### Finding the biaxial strain in the (0001) plane that gives SiC (P3m1) a chosen strain normal to the plane

In this part I wanted to find out at which biaxial strain in the (0001) plane the strain normal to the plane of SiC (P3m1) reaches 0.209 %, within 0.040 %. To answer this I ran calculations with MACE-MPA-0 in MACE. The settings available to me were -1.6, -0.8, +0.8 and +1.6 %, and no others.

I started at +1.6 % and got −0.368 %. Because a crystal that is stretched in a plane usually gets thinner across it, and my value was too low, I tried +0.8 % next and obtained −0.186 %.

From a linear estimate based on the last two runs, the target should be at about −0.94 %. I ran the closest available setting, −0.8 %, and got 0.189 %. Since this lies within the tolerance, I took it as the final result and stopped.

The table below lists all of my runs in the order I made them.

```
strain (%)	normal strain (%)
1.6	-0.368
0.8	-0.186
-0.8	0.189
```